## Finding the biaxial strain in the (001) plane that gives In4Ni (Ccce) a chosen density

For In4Ni (Ccce), the task is to find the biaxial strain in the (001) plane at which the density equals 7.297 g/cm³ to within 0.020 g/cm³. The runs below are PBE calculations done in VASP 6.6.1. You may choose only among -1, 0, +1 and +2 %, since no other settings can be run.

The first run, at +1 %, gives 7.136 g/cm³. To correct a value that is too low, we use the fact that stretching a crystal usually lowers its density. This leads to 0 %, and the run gives 7.305 g/cm³. This meets the tolerance, and the search finishes. For exactly 7.297 g/cm³, interpolation between the runs gives a setting of about +0.05 %.